Among 13 crystals that contain scandium, the aim is to find a crystal with an elastic constant C33 of 116 GPa, within 9 GPa. The calculations use SevenNet-0 in SevenNet 0.13.0 and treat one candidate at a time. Values of the volume per atom for all candidates come from earlier calculations and are shown here.

| candidate | volume per atom (Å³) |
|---|---|
| ScGaAu2S4 (P-3m1) | 22.456 |
| La2ScInO6 (R3) | 14.317 |
| ScInO3 (R3c) | 12.636 |
| LaScO3 (P3m1) | 14.255 |
| ScGa2InN4 (P-42m) | 13.497 |
| ScAlO3 (R-3) | 10.258 |
| YSc2N3 (P-3m1) | 12.634 |
| Sc2FeBiO6 (R3) | 12.673 |
| ScFeBi2O6 (R3) | 13.448 |
| LaSc2AlO6 (P-3m1) | 13.341 |
| Sc2AlGa2N5 (R3m) | 10.086 |
| LuScO3 (P-3m1) | 11.987 |
| ScHgF4 (R-3m) | 14.729 |

Since earlier results for crystals that contain scandium show that those with a larger volume per atom mostly have a lower elastic constant C33, the volume per atom of each candidate offered a guide to where its elastic constant C33 would lie. The first candidate is ScInO3, and its elastic constant C33 comes out as 207 GPa. With the value too high, a candidate with a larger volume per atom follows. ScHgF4, whose volume per atom is 14.729 Å³, gives 98 GPa. According to a straight line through the last two results, a volume per atom of about 14.383 Å³ should meet the target. The closest of the remaining crystals is La2ScInO6, with 14.317 Å³, which gives 121 GPa. The search ends here, as this crystal is the one that was looked for.